Electron affinity of PbSe (Cmcm) as a function of number of layers

Task: find the number of layers that brings the electron affinity of PbSe (Cmcm) to 3.72 eV (tolerance 0.02 eV). Method: rev-vdW-DF2, program: Quantum ESPRESSO. Only the following settings are available for calculation: 1, 2, 3 and 4 layers.

First run: 1 layer, result 3.37 eV. The first run lies at a limit of the range, and its result is too low. Only one direction is left. The run at 3 layers gives 3.66 eV.

Not yet far enough. Continuing to 4 layers yields 3.73 eV. The deviation from the target 3.72 eV is within the tolerance. The search ends here.